Which pressure gives Ta3VO10 (Pm) the wanted minimum direct gap

At which pressure does the minimum direct gap of Ta3VO10 (Pm) reach 1.69 eV, within 0.02 eV? We answer this with PBEsol calculations in VASP. Calculations can be done at 0, 2.5, 5 and 10 GPa only, which sets the resolution of the answer.

We start at 0 GPa and obtain 1.56 eV.

Run one was made at the edge of the available settings. Its value was too low, which leaves settings on one side only. Setting 5 GPa comes next and gives 1.64 eV.

Drawing a straight line through the last two points gives about 8.1 GPa. The nearest setting we can use, 10 GPa, yields 1.72 eV.

Between the neighbouring settings 5 GPa and 10 GPa, the result passes 1.69 eV, but neither setting lands within the tolerance. The best available is 10 GPa, which gives 1.72 eV. Interpolating linearly between the two results gives an estimate of about 8.1 GPa.